The bulk modulus of 8 crystals that contain potassium is calculated one candidate at a time, with PBE+D3(BJ) in CP2K, until one comes within 2 GPa of 70 GPa. Earlier calculations give the following values of mean nearest-neighbour distance for the candidates.

\begin{tabular}{lrr}
\hline
candidate & structure & mean nearest-neighbour distance (Å) \\
\hline
K2AlInTe4 & I-42m & 2.91 \\
Cs5KTe2H2 & I4/mmm & 3.09 \\
K2BaS2 & P-3m1 & 3.10 \\
KCl & rock salt & 3.14 \\
KLi3I4 & Pm-3m & 3.15 \\
K3LiI4 & Pm-3m & 3.41 \\
KBiO3 & cubic perovskite & 2.32 \\
RbKSn2O3 & R-3m & 2.36 \\
\hline
\end{tabular}

Among crystals that contain potassium, earlier calculations indicate that those with a larger mean nearest-neighbour distance generally have a lower bulk modulus, and the selection was made on this basis.

Starting with Cs5KTe2H2, the calculated value is 13 GPa. The result lies below the target, so KBiO3, whose mean nearest-neighbour distance is smaller at 2.32 Å, is calculated next. It yields 84 GPa. By a straight line through the last two points, the target corresponds to a mean nearest-neighbour distance of about 2.47 Å. RbKSn2O3, with 2.36 Å, is the closest of the remaining crystals and gives 30 GPa. Within the set of candidates, the search produced no match. According to the results and the rule governing the search, a mean nearest-neighbour distance between 2.32 Å and 2.36 Å would be required. No untried candidate has a value in this interval. The result closest to it was 84 GPa, for KBiO3.